Which of 10 crystals of three elements has a band gap of 0.95 eV, within 0.20 eV? The band gap is calculated for one candidate at a time with mBJ in VASP. Structural relaxation was not part of these runs. It had been done before, with HSE06+D3.

For every candidate, the mean atomic mass is known in advance:

| candidate | structure | mean atomic mass (u) |
|---|---|---|
| Bi2TeSe2 | R-3m | 140.7 |
| Zr2PtS6 | P-31m | 63.3 |
| AlGaTe5 | Cm | 105.0 |
| H3SeC4 | P2_1/c | 16.3 |
| CdH6C2 | P2_1/c | 15.8 |
| P4Se3S3 | P2_1 | 45.7 |
| HgH6C2 | P2_1/c | 25.6 |
| GaHgCl4 | P-1 | 68.7 |
| ZnH6C2 | P2_1/c | 10.6 |
| MgH6C2 | P2_1/c | 6.0 |

The choice of candidates is guided by a trend seen in earlier results for crystals of three elements: where the mean atomic mass is higher, the band gap is mostly smaller.

Candidate 1 is P4Se3S3, giving 2.75 eV. Since the value is too high, the next crystal should have a higher mean atomic mass. The choice is AlGaTe5, at 105.0 u, and it yields 0.98 eV. The result for AlGaTe5, 0.98 eV, meets the target, and the search ends there after two runs.